### Adjustment of biaxial strain in the (001) plane to set the in-plane stress of Co2NiPdPt2 (C2/m)

Target: an in-plane stress of 3.29 GPa for Co2NiPdPt2 (C2/m), to within 0.30 GPa. Variable: biaxial strain in the (001) plane. Calculations: MACE-MPA-0, MACE. Calculations are available only at -1, -0.5, +0.5 and +1 %.

An initial calculation at +0.5 % gives 1.63 GPa.

It is known that more stretching needs more tensile stress. As the value so far is too low, the search continued with +1 %. The result was 3.15 GPa.

This satisfies the tolerance for the target value 3.29 GPa, and the search ends after two runs.